Here we have 9 films that contain aluminium, and we want the one whose band gap is 0.841 eV, give or take 0.050 eV. The band gap of each candidate gets calculated with PBEsol in VASP, one after the other. So we start from what earlier calculations give for the mean nearest-neighbour distance of each candidate:

| candidate | crystal structure | film | mean nearest-neighbour distance (Å) |
|---|---|---|---|
| AlGaPN(11-20) | P3m1 | 8.6 Å | 2.00 |
| TiAl5AgW2(010) | Fmm2 | 20.2 Å | 2.62 |
| AlGaIn3As5(11-20) | R3m | 8.4 Å | 2.51 |
| GaAl3N4(100) | Pmn2_1 | 6.3 Å | 1.83 |
| AlSb(110) | Cmcm | 4.2 Å | 2.69 |
| AlCo2Rh(110) | Pmmm | 8.4 Å | 2.49 |
| Al2Ni(001) | Immm | 16.0 Å | 2.53 |
| Al2Ga2P3Cl3(100) | – | 10 Å, P at the surface | 2.35 |
| AlP(11-20) | NiAs type | 5.4 Å | 2.39 |

We can lean on earlier results here. For films that contain aluminium, a larger mean nearest-neighbour distance mostly comes with a smaller band gap. The search opens with Al2Ni(001), with a band gap of 0.000 eV. The result lies below the target. The next candidate therefore has a smaller mean nearest-neighbour distance, namely Al2Ga2P3Cl3(100) at 2.35 Å, and gives 1.302 eV. A straight line through the last two results puts the target at a mean nearest-neighbour distance of about 2.41 Å. Of the candidates left, AlP(11-20) is nearest, at 2.39 Å, and gives 0.000 eV. So this is where the search ends up after three runs. From the results so far and the rule we used to steer it, the crystal we want should have a mean nearest-neighbour distance between 2.35 Å and 2.39 Å, with 0.841 eV as the goal. None of the candidates we haven't tried yet falls inside that range. The closest result was for Al2Ga2P3Cl3(100), at 1.302 eV.